Which of the 10 crystals that contain titanium has a density of states near the Fermi level of 0.48 states/eV per atom, to within 0.02 states/eV per atom? Calculations with LDA in VASP answer this, taking one candidate at a time. Values of mean nearest-neighbour distance for the candidates, from earlier calculations:

```
candidate           mean nearest-neighbour distance (Å)
Ti2SiGe (Pmmm)                                    2.601
Ti4Ta2CN (P-3m1)                                  2.276
HfTi4CN4 (R3m)                                    2.120
Ba2TiMnO6 (P4/mmm)                                2.093
TiNi2PdSi4 (Pm)                                   2.363
Ti2SiSn (P-6m2)                                   2.657
HfTi2N2O (I4mm)                                   2.078
TiMo3 (Immm)                                      2.665
Ti2NbCN2 (I4/mmm)                                 2.098
ZrTiGe (R3m)                                      2.529
```

For crystals that contain titanium, earlier results indicate that the density of states near the Fermi level is mostly higher where the mean nearest-neighbour distance is larger. The search uses this as a guide.

Ti2SiSn is calculated first. Its density of states near the Fermi level is 0.82 states/eV per atom.

Since the value lies above the target, Ti4Ta2CN is chosen for its smaller mean nearest-neighbour distance of 2.276 Å. It yields 0.95 states/eV per atom.

The result for Ti4Ta2CN does not follow the rule of thumb and moves away from the target. The mean nearest-neighbour distance alone does not govern the outcome. The search continues. Since the value lies above the target, HfTi2N2O is chosen for its smaller mean nearest-neighbour distance of 2.078 Å. It yields 0.47 states/eV per atom.

The tolerance is met, and this crystal is the one looked for. The search took three runs.